A value of the pressure is looked for at which the density of SiGe (Pmma) lies within 0.010 g/cm³ of 3.998 g/cm³. The calculations are done in LAMMPS 22 Jul 2025 with Tersoff. For this question, the settings at which runs can be carried out are 0, 1.5, 3 and 6 GPa, and no others.

To begin with, a calculation is made at 0 GPa. It gives 3.930 g/cm³.

A value that is too low has been obtained. As pressure raises the density, the next run is made at 1.5 GPa. This run yields 3.997 g/cm³. The result is close enough to the target, 3.998 g/cm³, and no further runs are needed. In total, two runs were made.